Finding a crystal with the required effective electron mass among crystals that contain antimony

We seek, among 14 crystals that contain antimony, one with an effective electron mass of 0.68 mₑ (tolerance 0.03 mₑ). Candidates are calculated one by one with PBE in the unnamed plane-wave code. From earlier calculations, the band gaps of the candidates are as follows.

| candidate | band gap (eV) |
|---|---|
| Na3SbSe2S2 (Fmm2) | 1.4 |
| Al2Ga3SbAs4 (Imm2) | 0.4 |
| Ca2GaSbO6 (P4/mmm) | 1.0 |
| Al3In3SbAs2P3 (P31m) | 0.3 |
| Al2SbAs (P-4m2) | 0.7 |
| Ca4BiSbO (I4mm) | 0.9 |
| Ca2TaSbO6 (I4/m) | 1.7 |
| NaLi3Nb2Sb2O12 (R3) | 2.6 |
| TaSbP4O10 (Pc) | 1.7 |
| Al5Sb2As2P (Cm) | 1.0 |
| TaSn2SbO6 (I4/m) | 0.7 |
| Al4SbAsP2 (Amm2) | 0.5 |
| KSbS2 (R-3m) | 1.0 |
| Ba2LaSbO6 (C2/m) | 3.7 |

Earlier results suggest that, for crystals that contain antimony, a larger band gap usually comes with a larger effective electron mass, so we choose accordingly.

Candidate 1 is Ca2TaSbO6, with an effective electron mass of 0.57 mₑ. Too low. We therefore take NaLi3Nb2Sb2O12, whose band gap is larger (2.6 eV), and obtain 0.70 mₑ. This is the crystal we were looking for, so the search ends here.